Choosing the strain along [111] under uniaxial stress that gives W (bcc) a wanted density

For W (bcc), where does the density hit 19.303 g/cm³, to within 0.010 g/cm³, as we vary the strain along [111] under uniaxial stress? We find out with r2SCAN in VASP. What we have to work with is a fixed set of settings, namely -2.25, -1.5, -0.75 and 0 %.

Our opening run at 0 % yields 19.118 g/cm³.

The value so far is too low, and since stretching a crystal usually lowers its density, the next setting to try is −1.5 %, which gives 19.249 g/cm³.

Following a straight line through the last two results lands us near −2.12 %. Running at the closest setting, −2.25 %, we get 19.310 g/cm³.

That is within the tolerance of the target, so the search stops here.